For Mg2ZnCdTe4 (Cm), the biaxial strain in the (001) plane is sought at which the minimum direct gap comes to 1.68 eV (within 0.01 eV). The runs use r2SCAN in VASP. Runs are possible only at the following settings: -1.5, 0, +1.5 and +3 %.

At 0 % the first run gives 1.93 eV. This is too high, and one run does not show which way to go. A second run at +3 % gives 1.68 eV. That is within the tolerance. The search stops here, after two runs.